Finding the share of S replaced by O that gives NaCu4S4 (P-3m1) a target density of states near the Fermi level

The task is to find the share of S replaced by O that gives NaCu4S4 (P-3m1) a density of states near the Fermi level of 0.38 states/eV per atom, to within 0.01 states/eV per atom. The runs use PBE in Quantum ESPRESSO 7.5. Calculations are available only at the following settings: 0, 25, 50 and 75 %.

The first run, at 0 %, gives 0.26 states/eV per atom.

The opening run took the outermost setting and fell short of the target. This leaves a single direction open. Moving to 50 % gives 0.34 states/eV per atom.

The linear estimate from the last two runs is about 75 %. We take 75 %, the nearest setting available, and obtain 0.37 states/eV per atom.

Here the result meets the tolerance, and the search ends.